For ThAu2 (P6/mmm), the share of Au replaced by Co is sought at which the density of states near the Fermi level equals 1.03 states/eV per atom within a tolerance of 0.03 states/eV per atom. The calculations are done with PBEsol in the unnamed code. A run may be performed at each of the settings 0, 25, 50 and 100 %, but at no other setting.

Starting at 0 %, the calculation gives 0.66 states/eV per atom. The first run, at the extreme setting, gave a value that was too low, which leaves only one direction open. The run at 50 % comes next and yields 1.10 states/eV per atom. The runs at 0 % and 50 % lie on either side of the target. The next run, at 25 %, gives 1.03 states/eV per atom. The result agrees with the target of 1.03 states/eV per atom within the tolerance, so the search is complete after three runs.

The following table records each of the runs described above, in the order in which they were made.

```
share replaced (%)	DOS within 0.4 eV of the Fermi level (states/eV per atom)
0	0.66
50	1.10
25	1.03
```